The task is to determine the pressure at which the lattice parameter a of SnPbSeS (R3m) reaches 4.23 Å, within 0.01 Å. This is addressed by calculations with PBE in VASP. Calculations are available only at the following settings: 0, 1, 2 and 3 GPa.

The search begins at 0 GPa, which gives 4.26 Å. At this stage the result is too high. It is known that pressure usually shortens the lattice parameters. The search therefore moves to 2 GPa, where the value is 4.21 Å.

Using a linear estimate from the last two runs, the target lies at about 1.2 GPa. The nearest available setting, 1 GPa, gives 4.23 Å. The result is close enough to the target, and the search stops after three runs.